The aim is to find which of 8 films with (10-10) faces has a surface energy of 2.878 J/m², within 0.070 J/m², calculating one candidate at a time with PET-OMAD-S in UPET. Each candidate's mean nearest-neighbour distance, taken from earlier calculations, appears in the following table.

| candidate | crystal structure | film | mean nearest-neighbour distance (Å) |
|---|---|---|---|
| NaS(10-10) | P-62m | 17.6 Å | 2.4630 |
| CdTe(10-10) | wurtzite | 16.2 Å | 2.7784 |
| Hf2S(10-10) | P6_3/mmc | 8.8 Å | 2.5357 |
| Pd2Ge(10-10) | P-62m | 5.8 Å | 2.4857 |
| InAs(10-10) | wurtzite | 7.4 Å | 2.5955 |
| BaCu4As2(10-10) | R-3m | 4.8 Å | 2.4953 |
| HfTi2N3(10-10) | P-3m1 | 10.7 Å | 2.0441 |
| Ti3Ta3Cu2Ru4(10-10) | P-3m1 | 7.6 Å | 2.5340 |

Guiding the choice is a rule from earlier results for films with (10-10) faces: as mean nearest-neighbour distance rises, surface energy mostly falls. The search begins with Ti3Ta3Cu2Ru4(10-10), which gives 2.307 J/m². Since the result is too low, NaS(10-10) is chosen next for its smaller mean nearest-neighbour distance of 2.4630 Å, and it gives 0.468 J/m². Against the rule of thumb, NaS(10-10) lands further from the target, which shows that mean nearest-neighbour distance alone does not decide. The search continues. Since the result is too low, HfTi2N3(10-10) is chosen next for its smaller mean nearest-neighbour distance of 2.0441 Å, and it gives 2.908 J/m². Here the result is within the tolerance around the target 2.878 J/m², so this is the crystal sought.